Which of 15 crystals that contain tungsten has a formation energy of -0.967 eV/atom, within 0.100 eV/atom? We calculate the formation energy with PBEsol in GPAW 26.7.0, one candidate at a time.

The table below collects the mean nearest-neighbour distance of the candidates, taken from earlier calculations.

| candidate | structure | mean nearest-neighbour distance (Å) |
|---|---|---|
| Nb4WC2N3 | P-6m2 | 2.2029 |
| Pd3W3Si2Ge | P-6 | 2.4472 |
| Ti3WSi2Ge2 | Pm | 2.6292 |
| ZrWN2 | R-3m | 2.1900 |
| HfWO4 | Pc | 2.0380 |
| Na4WMoO8 | F-43m | 1.9489 |
| LaAgW2Se8 | I-4 | 2.4285 |
| WTeS6 | P4/mmm | 2.3597 |
| FeWSi2 | Amm2 | 2.3935 |
| WSiO4 | I-4m2 | 1.8220 |
| Ti2NbWO8 | Immm | 1.9733 |
| Ba2NiWO6 | Fm-3m | 2.1273 |
| Mg3WO6 | R-3 | 1.9473 |
| WMo3 | R-3m | 2.7148 |
| W2S3O3 | Cmmm | 2.0606 |

Among crystals that contain tungsten, earlier results suggest that the formation energy is mostly higher when the mean nearest-neighbour distance is larger. The search makes use of this trend.

For Ti3WSi2Ge2, the first candidate, the calculated formation energy is -0.406 eV/atom. The value lies above the target. We therefore choose a crystal with a smaller mean nearest-neighbour distance, namely Pd3W3Si2Ge (2.4472 Å), which gives -0.140 eV/atom. Against the rule of thumb, Pd3W3Si2Ge took us further from the target. The mean nearest-neighbour distance is clearly not the only factor, so the search continues. Since the result is above the target, we look for a smaller mean nearest-neighbour distance. Nb4WC2N3, at 2.2029 Å, gives -0.932 eV/atom. This result meets the tolerance, so this crystal is the one we wanted.